The question addressed here is what pressure gives Fe2PO5 (I4_1/amd) a lattice parameter a of 5.3035 Å, within 0.0030 Å. It is answered by a sequence of PBEsol calculations in VASP. Calculations are available only at the following settings: 0, 2.5, 5 and 10 GPa.

Starting at 0 GPa, the value obtained is 5.3336 Å. So far the result is too high. It is known that pressure usually shortens the lattice parameters. The search therefore moves to 2.5 GPa, which yields 5.3160 Å.

A linear estimate based on the last two results places the target near 4.3 GPa. The closest setting that can be used is 5 GPa, and it yields 5.3015 Å. This lies within the tolerance around the target of 5.3035 Å, and the search ends after three runs.